**Finding the pressure that gives MnNi (CsCl type) the wanted volume per atom**

The aim was to find the pressure at which MnNi (CsCl type) has a volume per atom of 11.254 Å³, to within 0.040 Å³, using PBEsol calculations in VASP 6.6.1. Calculations are available only at 0, 5, 10 and 15 GPa, so the answer is limited to these settings.

The search began at 0 GPa, where the value is 11.807 Å³. The value so far is too high, and since pressure lowers the volume per atom, the next run moved to 5 GPa, which gave 11.504 Å³. From a straight line through the two latest points, the target should lie at about 9.1 GPa. The closest setting, 10 GPa, gives 11.240 Å³. With this the target of 11.254 Å³ is met within the tolerance, and the search is complete.